The goal is a minimum direct gap of 3.334 eV, to within 0.100 eV, among 13 crystals of space group Cm that contain nitrogen. Candidates are calculated one after another with PBE in GPAW 26.7.0. The calculations use structures relaxed previously with PBEsol. The table gives the known mean atomic mass of every candidate.

| candidate | mean atomic mass (u) |
|---|---|
| ScAl3N4 | 22.74 |
| AlGa2BN4 | 29.16 |
| Ga2AsN | 57.09 |
| Y2Al3GaN6 | 34.38 |
| ZnGe2SnN4 | 48.17 |
| ScGa2B3N6 | 25.07 |
| HfSiGeN4 | 47.89 |
| ScAlGaN3 | 30.61 |
| ZrSiGeN4 | 35.42 |
| Al2AsN | 35.72 |
| AlGa4InN6 | 42.06 |
| Y3ScGa2N6 | 44.60 |
| Al2GaN3 | 27.62 |

Guide for the choice: in earlier results for crystals of space group Cm that contain nitrogen, the minimum direct gap was mostly smaller where the mean atomic mass was higher. The calculation for ScAlGaN3, the first candidate, yields 3.025 eV. Below the target. Next is Al2GaN3, whose mean atomic mass is lower at 27.62 u, with a result of 3.385 eV. This crystal matches the target value 3.334 eV, so the search stops after two runs.